Using PET-MAD-S 1.6+D3(BJ) in UPET, we look for a crystal with a shear modulus of 20.33 GPa, within 4.00 GPa, among 12 crystals that contain scandium. The candidates are calculated one by one.

The following table shows the formation energy for all candidates, known from earlier calculations.

```
candidate	structure	formation energy (eV/atom)
ScBi2SbTe6	R3m	-0.5348
ScSbTeSe2	R3m	-1.0598
YSc2InN4	P2/m	-1.6480
YSc2AlN4	P2/m	-1.8694
YSc2GaN4	P2/m	-1.6372
ScInN2	R3m	-1.0318
Sc5In3N8	Cmm2	-1.4371
Y3Sc2GaN6	Cm	-1.7640
ScInN2	Pna2_1	-1.0652
ScSbTeSe2	P2/m	-0.9471
Sc2AlIn3N6	Cm	-0.9512
Y2Sc3In2N7	Imm2	-1.5505
```

We pick candidates with one trend in mind. In earlier results for crystals that contain scandium, a higher formation energy mostly came with a lower shear modulus. We start with YSc2InN4. Its shear modulus is 125.53 GPa. Since we are above the target, we move to a higher formation energy and try ScBi2SbTe6, with a formation energy of -0.5348 eV/atom. This gives 19.03 GPa. We are within the tolerance now, so the search stops here with this crystal after two runs.